# How we picked a crystal by its effective electron mass from crystals of space group C2

The question was which of 10 crystals of space group C2 had an effective electron mass of 0.20 mₑ, within 0.05 mₑ. We calculated the effective electron mass one candidate at a time, with r2SCAN in the unnamed code. From earlier calculations we already had the minimum direct gap of each candidate, listed below.

| candidate | minimum direct gap (eV) |
|---|---|
| Cd3Cu2Sn3O8 | 0.9 |
| Sn4Se7S | 1.8 |
| ScPSe2S2 | 1.3 |
| Mg2Cd2HgTeSe4 | 1.4 |
| Li4ZrCO6 | 5.0 |
| In2Cu2Te3S | 0.4 |
| LuScSi2O7 | 5.4 |
| NaCuH2S2 | 2.9 |
| NaLi3H8N4 | 3.3 |
| Si3GeO8 | 5.6 |

For crystals of space group C2, earlier results suggested that when the minimum direct gap was larger, the effective electron mass was mostly larger too. That steered the choice. First up was LuScSi2O7. Its effective electron mass was 2.17 mₑ. The value was too high. Next came Cd3Cu2Sn3O8, a crystal with a smaller minimum direct gap (0.9 eV), and it gave 0.52 mₑ. With the result above the target, we chose In2Cu2Te3S, which had a smaller minimum direct gap at 0.4 eV, and got 0.06 mₑ. We stopped the search without a match. Going by the rule that guided it and what we had already computed, the minimum direct gap had to land between 0.4 eV and 0.9 eV to reach 0.20 mₑ. No candidate we hadn't tried yet sat in that window. Of everything we ran, In2Cu2Te3S came closest, with 0.06 mₑ.